We search 11 films that contain oxygen for an ionisation energy of 8.83 eV within 0.10 eV, running WC in SIESTA for one candidate after another.

Previous calculations provide the mean nearest-neighbour distance of every candidate, as listed below.

| candidate | crystal structure | film | mean nearest-neighbour distance (Å) |
|---|---|---|---|
| Mg3Ge2O5(001) | – | 10 Å, Ge at the surface | 2.076 |
| CO2(001) | P4_12_12 | 12.7 Å | 1.355 |
| YScO3(010) | P2_1/m | 3.7 Å | 2.046 |
| MgO(001) | – | 10 Å, Mg at the surface | 2.108 |
| LaVO4(100) | I4_1/amd | 7.5 Å | 1.827 |
| LaOF(11-20) | R-3m | 4.0 Å | 2.289 |
| CrO2(001) | P4_2/mnm | 5.8 Å | 1.756 |
| LaBO3(010) | – | 8 Å, O at the surface | 1.578 |
| Mg2Cd3O5(110) | – | 9 Å, Mg at the surface | 2.053 |
| TiO2(100) | rutile | 11.6 Å | 1.879 |
| WPbO4(001) | I4_1/a | 11.9 Å | 1.923 |

Previous results for films that contain oxygen show mean nearest-neighbour distance and ionisation energy moving in opposite directions in most cases, with a larger mean nearest-neighbour distance usually paired with a lower ionisation energy. This guides the selection.

The first candidate is LaOF(11-20), with an ionisation energy of 4.86 eV. The result is below the target. We move to a smaller mean nearest-neighbour distance and try LaBO3(010) (1.578 Å), which gives 6.16 eV. The value falls short. CO2(001), with a smaller mean nearest-neighbour distance of 1.355 Å, is tried next and gives 8.83 eV. This is the crystal the search was looking for.